The target is a band gap of 0.59 eV for Ga3InTeSe3 (P3m1), within 0.03 eV. To find the biaxial strain in the (0001) plane that gives it, runs with r2SCAN+rVV10 in the unnamed code were made. Runs are restricted to -1.5, -0.75, 0, +0.75 and +1.5 %, and no intermediate settings can be computed.

With the first setting, 0 %, the value is 0.85 eV. With the value above the target and only one run so far, a second run at +0.75 % is needed. It yields 0.71 eV. The last two runs, joined by a straight line, point to about +1.39 %. Taking the nearest setting, +1.5 %, gives 0.57 eV. This lies within the tolerance, and the search ends here.